We search for the pressure that sets the density of InB3As2N2 (R3m) to 5.855 g/cm³ within 0.030 g/cm³. Each run uses GFN1-xTB in tblite. Calculations are available only at 0, 4, 8, 12 and 16 GPa.

The first run, at 0 GPa, gives 5.571 g/cm³. The current result is too low. It is known that pressure raises the density. This points to 4 GPa, which yields 5.732 g/cm³. A linear estimate places the target near 7.1 GPa. The closest available setting is 8 GPa. The run gives 5.865 g/cm³. This is within the tolerance, so no further run is needed.